# In search of the right biaxial strain in the (001) plane: the mean nearest-neighbour distance of ZrAlCN (P4/mmm)

At which biaxial strain in the (001) plane does the mean nearest-neighbour distance of ZrAlCN (P4/mmm) come to 2.172 Å, within 0.003 Å? I tried to answer this with PET-OMAD-S calculations in UPET 0.3.1. Only the following settings could be computed: -1.5, -0.75, 0, +0.75 and +1.5 %.

The first calculation, at 0 %, comes out at 2.206 Å.

So far the value was too high. It is well established that stretching a crystal usually moves its atoms apart, so the next setting to try was −0.75 %, and it gave 2.190 Å.

Fitting a straight line to the last two runs points to about −1.59 %. The nearest setting, −1.5 %, gives 2.173 Å.

That result lies within the tolerance, so three runs were all it took.